Which of 11 crystals that contain potassium has an elastic constant C44 of 34.3 GPa, within 4.0 GPa? The elastic constant C44 is calculated for one candidate at a time with PBEsol in the unnamed code.

For each candidate, the formation energy is already known from earlier calculations:

```
candidate  structure  formation energy (eV/atom)
KTiS2          P-3m1                       -1.40
K2Na3I5       I4/mmm                       -1.48
K4PdPt          R-3m                        0.17
KNa2AsO4       I-42m                       -1.75
KNaAl2Te4       I422                       -0.70
KBaTa2O6       Fm-3m                       -2.90
K2NbRuO6       Fm-3m                       -1.94
KLi2AsO4       I-42m                       -1.87
KGeSb         P6_3mc                       -0.25
K4CdAs2         R-3m                       -0.39
K4PBr           R-3m                       -0.73
```

In earlier results for crystals that contain potassium, formation energy and elastic constant C44 have mostly moved in opposite directions, a higher formation energy going with a lower elastic constant C44. This helps decide which candidate to try.

For the first candidate, K2NbRuO6, the result is 92.7 GPa.

The result is above the target. The next candidate, K4CdAs2, has a higher formation energy of -0.39 eV/atom and gives 4.9 GPa.

By a linear estimate from the last two results, the target lies near a formation energy of -0.91 eV/atom. The closest remaining candidate is K4PBr (-0.73 eV/atom), which gives 5.9 GPa.

To bring the value up, a crystal with a lower formation energy is chosen: K2Na3I5, at -1.48 eV/atom. It gives 4.8 GPa.

With K2Na3I5, the value moved the wrong way despite the rule of thumb, showing that the formation energy alone does not decide the outcome. The search continues from here. To bring the value up, a crystal with a lower formation energy is chosen: KLi2AsO4, at -1.87 eV/atom. It gives 31.8 GPa.

This is the crystal the search was looking for, found after five runs.